Among 11 crystals of space group Cm, a crystal with a longitudinal speed of sound of 5.714 km/s within 0.200 km/s is sought. The longitudinal speed of sound is calculated for one candidate at a time, with SevenNet-l3i5 in SevenNet. The mean nearest-neighbour distance of each candidate is known from earlier calculations and is listed below.

```
candidate,mean nearest-neighbour distance (Å)
Sc4AlGaN6,1.988
In4Si2GeSnO14,1.811
AlGa2InSb2As2,2.566
Ga2Pd3Sn2,2.626
YScGaN3,2.063
W3Ge2SnO15,1.895
GaInBiP,2.551
ScAlGa2O6,1.862
AlGa5P5N,2.250
Ni2Pt3Ir5,2.648
Si4Ge5Sn,2.443
```

The choice is guided by earlier results for crystals of space group Cm, in which a larger mean nearest-neighbour distance mostly came with a lower longitudinal speed of sound.

The search starts with W3Ge2SnO15, which gives 5.928 km/s.

With the result too high, YScGaN3 is calculated next, as its mean nearest-neighbour distance of 2.063 Å is larger. The value obtained is 6.255 km/s.

The result for YScGaN3 moved away from the target, against the rule of thumb, so the mean nearest-neighbour distance is not all that counts. The search is continued. As the last value lies above the target, Si4Ge5Sn, with a larger mean nearest-neighbour distance of 2.443 Å, follows. It yields 5.155 km/s.

By linear estimate, the target corresponds to a mean nearest-neighbour distance of about 2.250 Å. The next candidate is therefore AlGa5P5N, whose mean nearest-neighbour distance is 2.250 Å. It gives 5.791 km/s.

This result is close enough to 5.714 km/s, and the crystal is taken as the one sought. In total, four runs were made.